We screen 13 crystals of two elements for a transverse speed of sound of 0.86 km/s, with a tolerance of 0.10 km/s. Each calculation uses PET-MAD-S 1.6 in UPET 0.3.1 and treats a single candidate. The following table lists the mean nearest-neighbour distance of every candidate from earlier calculations.

```
candidate	mean nearest-neighbour distance (Å)
TaP (P-62m)	2.43
ZnTe (rock salt)	2.87
MgAu (CsCl type)	2.84
CuRh3 (Cu3Au type)	2.66
ZrC (rock salt)	2.36
Mo4C3 (Cmmm)	2.14
NbMo2 (Fmmm)	2.71
Si5Sn3 (P-43m)	2.47
ScCd (CsCl type)	3.06
YN (NiAs type)	2.47
Al7Ir (Cmmm)	2.74
CdAu4 (R-3m)	2.91
CdSe (zinc blende)	2.66
```

The choice of candidates follows a trend in earlier results for crystals of two elements. There, a larger mean nearest-neighbour distance mostly comes with a lower transverse speed of sound.

1. The search begins with NbMo2. Its transverse speed of sound is 2.83 km/s.
2. The value lies above the target, so we move to a larger mean nearest-neighbour distance. CdAu4 has 2.91 Å and gives 0.93 km/s.

With 0.93 km/s, CdAu4 lies within the tolerance. The search ends after two runs.